Among 13 films with (11-20) faces, we want one whose electron affinity is 3.31 eV, within 0.09 eV. The electron affinity is calculated for each candidate in turn, with PBE+D4 in CP2K 2026.2. All structures used here come from an earlier relaxation with PBEsol.

From earlier calculations, the candidates have the following values of band gap:

| candidate | crystal structure | film | band gap (eV) |
|---|---|---|---|
| Ga2PN(11-20) | R3m | 7.0 Å | 1.042 |
| GaBP2(11-20) | P3m1 | 7.0 Å | 0.969 |
| Mg3Te2S(11-20) | P3m1 | 4.4 Å | 2.665 |
| GaAs(11-20) | wurtzite | 8.0 Å | 1.436 |
| Ga2AsP(11-20) | P3m1 | 7.8 Å | 1.568 |
| LiAgF2(11-20) | P6_3/mmc | 5.9 Å | 1.969 |
| In2AsN(11-20) | P3m1 | 3.9 Å | 1.419 |
| BaCa2S3(11-20) | P-3m1 | 8.3 Å | 2.169 |
| Ga2InSb2As(11-20) | P3m1 | 4.3 Å | 1.151 |
| GaAl3N4(11-20) | P3m1 | 7.8 Å | 2.479 |
| CsRbH2(11-20) | R-3m | 8.6 Å | 2.214 |
| InAlN2(11-20) | P3m1 | 8.3 Å | 1.064 |
| InCuO2(11-20) | P6_3/mmc | 5.0 Å | 0.196 |

The choice is guided by earlier results for films with (11-20) faces, where a larger band gap usually came with a smaller electron affinity. Starting with InCuO2(11-20), we get an electron affinity of 4.31 eV. That is too high, so we move to a crystal with a larger band gap: GaBP2(11-20), at 0.969 eV. It gives 4.25 eV. Too high. Next is Ga2AsP(11-20), whose band gap is larger at 1.568 eV, and it gives 3.69 eV. A straight line through the last two results puts the target at a band gap of about 1.974 eV. Of the crystals left, LiAgF2(11-20) comes nearest, at 1.969 eV, and it gives 4.38 eV. LiAgF2(11-20) moved us further from the target, contrary to the rule of thumb. So band gap alone does not decide it, and we continue. Since the value is too high, we try Mg3Te2S(11-20), which has a larger band gap of 2.665 eV. Result: 3.26 eV. That matches the target of 3.31 eV, and the search ends with this crystal.